## Effective electron mass across crystals of three elements: a screening study

One candidate at a time, the effective electron mass of 12 crystals of three elements is calculated with PBEsol in CP2K until one lies within 0.030 mₑ of 0.395 mₑ. The crystal structures had been relaxed with PBE before these calculations. Earlier calculations give the band gap of each candidate, as listed below.

\begin{tabular}{lrr}
\hline
candidate & structure & band gap (eV) \\
\hline
Li8SnO6 & R-3 & 3.70 \\
LiAg3Cl4 & C2/m & 1.25 \\
Cd6Te5Se & P31m & 0.38 \\
HfZnO3 & Cm & 2.42 \\
B3PN2 & Cmc2\_1 & 2.91 \\
TlAu7O4 & C2/m & 0.55 \\
Sc3In2N5 & R-3m & 1.13 \\
Ge2Sn3O10 & Cmmm & 0.46 \\
Si5GeN8 & Pm & 3.90 \\
Ge5SnN8 & R-3m & 1.07 \\
ZrSiO4 & C2 & 4.66 \\
GaInP2 & Pca2\_1 & 0.84 \\
\hline
\end{tabular}

Guiding the choice is a trend seen in earlier results for crystals of three elements, where a larger band gap mostly goes with a larger effective electron mass.

The search opens with GaInP2, which gives 0.064 mₑ. With the result too low, HfZnO3 is chosen for its larger band gap of 2.42 eV. It yields 0.357 mₑ. The last two results, joined by a straight line, point to a band gap near 2.62 eV. Next is B3PN2, whose band gap of 2.91 eV is closest, and it gives 0.384 mₑ. Its value matches the target of 0.395 mₑ within the tolerance, so the search ends here.